Calculations with MACE-MPA-0 in MACE search 12 crystals of space group P4/mmm that contain gallium for a longitudinal speed of sound of 6.6 km/s, within 0.1 km/s. One candidate is calculated at a time.

The mean atomic mass of each candidate is already known. It is listed below.

<table>
<tr><th>candidate</th><th>mean atomic mass (u)</th></tr>
<tr><td>GaFe3Co4</td><td>59.1</td></tr>
<tr><td>GaPd5P</td><td>90.4</td></tr>
<tr><td>Ti2AlGa</td><td>48.1</td></tr>
<tr><td>Ta3GaRu2</td><td>135.8</td></tr>
<tr><td>Sc2AlGaN4</td><td>30.3</td></tr>
<tr><td>LaYGa2O6</td><td>46.3</td></tr>
<tr><td>BaHfGa2O6</td><td>55.1</td></tr>
<tr><td>GaInP2</td><td>61.6</td></tr>
<tr><td>AlGaFe2Co4</td><td>55.5</td></tr>
<tr><td>AlGaIr2</td><td>120.3</td></tr>
<tr><td>Ba2TaGaO6</td><td>62.1</td></tr>
<tr><td>TiGaCo2</td><td>58.9</td></tr>
</table>

The search was guided by earlier results for crystals of space group P4/mmm that contain gallium. In these, the longitudinal speed of sound is mostly lower where the mean atomic mass is higher.

The search begins with GaInP2, which gives 5.1 km/s. The value is too low. The search moves to a lower mean atomic mass. Sc2AlGaN4, with 30.3 u, gives 8.7 km/s. By a linear estimate, the target lies at a mean atomic mass of about 48.6 u. The nearest candidate left is Ti2AlGa (48.1 u). It gives 6.6 km/s. This crystal is therefore the one sought.